The question is which biaxial strain in the (001) plane brings the minimum direct gap of SnO2 (rutile) to 1.01 eV within 0.01 eV. I calculate this with PBEsol in GPAW. I could only run the calculations at -3, -2, -1 and 0 %.

The run at -3 % comes first and gives 1.29 eV.

At the extreme setting used first, the computed value is too high. The remaining settings lie on a single side, and -1 % is taken next. It gives 1.10 eV.

The last two runs, joined by a straight line, point to about -0.1 %. I take 0 % as the nearest setting and obtain 1.01 eV.

This falls within the tolerance, so I ended the search.